This search looked among 8 crystals of three elements for one with a band gap of 2.646 eV, within 0.080 eV, calculating one candidate after another with HSE03 in VASP. Before these calculations, the structures had been relaxed with r2SCAN.

For all candidates the mean atomic mass was known in advance:

| candidate | structure | mean atomic mass (u) |
|---|---|---|
| HfTi5Si4 | P4/m | 53 |
| Ga5As4P | Imm2 | 68 |
| Sr2TiO4 | I4/mmm | 41 |
| Ga6As5P | P3m1 | 69 |
| CdCN2 | R-3m | 38 |
| Ca3WO6 | R-3 | 40 |
| Li2PbO2 | C2/c | 51 |
| LuNbO4 | P-4m2 | 55 |

The choice was guided by earlier results for crystals of three elements, in which a higher mean atomic mass mostly went with a smaller band gap.

1. The first candidate was Li2PbO2, with a band gap of 3.193 eV.
2. This was too high, so a crystal with a higher mean atomic mass came next: LuNbO4, whose mean atomic mass was 55 u. It gave 2.691 eV.

This crystal met the target within the tolerance, so the search ended here.